Here's a search for the biaxial strain in the (001) plane at which Sc8AlInN10 (P2/m) has a volume per atom of 11.474 Å³ (tolerance 0.050 Å³). All runs are PET-MAD-S 1.6, done in UPET 0.3.1. Only 0, +1.5, +3 and +4.5 % are available as settings for the runs, so intermediate values can't be checked directly.

The first run, at 0 %, gives 11.092 Å³.

The current value is too low, and stretching a crystal usually gives it more volume. That makes +3 % the sensible next step. It gave 11.631 Å³.

A straight line through the last two runs hits the target at about +2.1 %. The nearest setting available is +1.5 %, which gives 11.359 Å³.

So the search ends without a match. The results for +1.5 % and +3 % bracket 11.474 Å³, but both are outside the tolerance. The nearest is +1.5 % at 11.359 Å³, and a linear interpolation suggests the target would be reached at about +2.1 %.